### Candidates from crystals of three elements with a required formation energy

The question here is which of 15 crystals of three elements has a formation energy of -0.7016 eV/atom, within 0.1000 eV/atom. The formation energy is calculated one candidate at a time with PBEsol in SIESTA 5.4.2. The table below gives the mean nearest-neighbour distance of the candidates, as obtained in earlier calculations.

```
candidate  structure  mean nearest-neighbour distance (Å)
TaNb2P3         Cmmm                                2.436
ZnNiS4        P2_1/c                                2.189
LiTl2Bi      Heusler                                3.305
Al2Ni3Cu      P4/mmm                                2.446
TiSi3O8         C222                                1.796
MgZn3O4        P-4m2                                1.975
In2Cu2Bi        P3m1                                2.741
GaInAs2        P-4m2                                2.534
YCuO2           R-3m                                1.931
Zr2HfC3       I4/mmm                                2.316
Ba2WO5          Pnma                                2.099
TiRuS4          Cmmm                                2.339
Al2CO          P-4m2                                1.938
Hg2SeS         P-4m2                                2.588
SrNiF6          R-3m                                1.892
```

Since earlier results for crystals of three elements show that a larger mean nearest-neighbour distance mostly goes with a higher formation energy, the mean nearest-neighbour distance serves as a guide in this search.

The search begins with Hg2SeS. Its calculated formation energy is -0.2853 eV/atom. That is above the target, so we choose TaNb2P3, whose mean nearest-neighbour distance of 2.436 Å is smaller. It gives -0.6631 eV/atom. Since this is within the tolerance of the target, no further crystals need to be examined.